The aim is to find the biaxial strain in the (100) plane at which Fe2Co3Pt (Cmmm) has an in-plane stress of -6.7 GPa, to within 0.6 GPa. Each run uses PET-OMat-S in UPET 0.3.1. The accessible settings are limited to -1.6, -0.8, +0.8 and +1.6 %.

Run one is made at +0.8 % and gives 2.8 GPa.

The current result is too high, and more stretching needs more tensile stress. This points to -1.6 % as the next setting. The run there gives -6.6 GPa. This meets the tolerance. The search is complete.